## Finding the biaxial strain in the (0001) plane at which ScAlO3 (R3c) reaches a target minimum direct gap

The question here is at which biaxial strain in the (0001) plane the minimum direct gap of ScAlO3 (R3c) reaches 4.897 eV, within 0.009 eV. Calculations with LDA in GPAW are used to answer it. Within this work, runs are possible at -1.6, -0.8, 0, +0.8 and +1.6 % and at no other settings.

With +0.8 % as the first setting, the result is 4.811 eV. One run does not reveal in which direction a higher value lies, so a second run is made at -0.8 %. The result is 4.902 eV.

This is within the tolerance, so the search ends here. Between the runs, interpolation places exactly 4.897 eV at about -0.712 %.